At which share of Ga replaced by Sc does Ga2InN3 (Cm) have a lattice parameter b of 3.6253 Å, within 0.0500 Å? We answer this question with MACE-MPA-0 calculations in MACE 0.3.16. Our runs are limited to the settings 0, 25, 50, 75 and 100 %.

At 25 %, our first run yields 3.3686 Å. This is too low, and one run does not show which way to move, so we make a second run at 0 %. It gives 3.3131 Å. The last step goes in the wrong direction, so we try 50 %, on the other side. This gives 3.4403 Å.

We are moving the right way but have not yet reached the target, so we continue to 75 % and obtain 3.5063 Å. The last step goes in the right direction but not far enough, so we move on to 100 %. This gives 3.7598 Å. The search ends here without a setting that works. Between 75 % and 100 % the result crosses 3.6253 Å, but both values fall outside the tolerance. Of the two, 75 % comes closest with 3.5063 Å. A straight line between them hits the target at roughly 87 %.

The following table summarises each run of this search in the order it takes place.

\begin{tabular}{lr}
\hline
share replaced (\%) & b (Å) \\
\hline
25 & 3.3686 \\
0 & 3.3131 \\
50 & 3.4403 \\
75 & 3.5063 \\
100 & 3.7598 \\
\hline
\end{tabular}